Screening point defects in crystals that contain cobalt for a target substitution energy

Among 11 point defects in crystals that contain cobalt, a crystal is sought whose substitution energy equals 1.362 eV to within 0.070 eV. Candidates are calculated one after the other with PBEsol in VASP. The table below gives, for each candidate, the change in volume per atom from earlier calculations.

```
candidate,crystal structure,defect,change in volume (%)
CoSi2,fluorite,"As-doped, cell of 24 atoms",0.93
Al5CoW2,P4/mmm,"Cd-doped, cell of 32 atoms",1.22
AlCo2Ni,I4/mmm,"Pd-doped, cell of 32 atoms",1.48
VCoNiSi3,R3m,"Mn-doped, cell of 24 atoms",0.05
Co2NiS4,spinel,"Au-doped, cell of 28 atoms",3.14
NbCo6Mo,P-6m2,"Au-doped, cell of 24 atoms",3.01
CoS2,Pa-3,"P-doped, cell of 24 atoms",-0.64
AlCo,WC type,"Ru-doped, cell of 36 atoms",0.90
Fe9Co7,Pm-3m,"Mn-doped, cell of 32 atoms",0.18
Fe2CoGe,F-43m,"Si-doped, cell of 32 atoms",-0.66
FeCo,CsCl type,"Sn-doped, cell of 32 atoms",2.10
```

The choice is guided by earlier results for point defects in crystals that contain cobalt, in which those with a larger change in volume per atom mostly also have a higher substitution energy.

1. A first calculation for Ru-doped AlCo yields −0.138 eV.
2. The result lies below the target. Moving to a larger change in volume per atom, the next candidate is Au-doped Co2NiS4, at 3.14 %, and it gives 1.377 eV.

Having reached the target after two runs, the search ends with this crystal.